Calculations with PBEsol in the unnamed plane-wave code are used to find the biaxial strain in the (110) plane at which RhO2 (rutile) has a density of 7.450 g/cm³, within 0.020 g/cm³. Runs are restricted to -4.5, -3, -1.5 and 0 %.

The search is started at 0 %, where 7.295 g/cm³ is obtained.

The value obtained so far is too low. Since stretching a crystal usually lowers its density, -3 % was run next, and 7.619 g/cm³ was obtained.

A straight line through the last two runs reaches the target at about -1.4 %. The nearest available setting, -1.5 %, gives 7.456 g/cm³.

The tolerance is met, and the search is concluded after three runs.